## Searching over the pressure for a wanted minimum direct gap of AlIn3Cu4O8 (P2/m)

At which pressure does the minimum direct gap of AlIn3Cu4O8 (P2/m) reach 0.93 eV, within 0.01 eV? We answer this with calculations using r2SCAN in VASP 6.6.1. Only a fixed set of settings is available. These are 0, 2, 4 and 6 GPa.

A first run at 4 GPa gives 1.02 eV. The value is too high. To find the direction, we try 2 GPa. This gives 0.97 eV.

By a straight line through the last two points, the target lies at about 0.4 GPa. We run at 0 GPa, the nearest setting. This gives 0.93 eV. The result agrees with 0.93 eV within the tolerance. The search ends after three runs.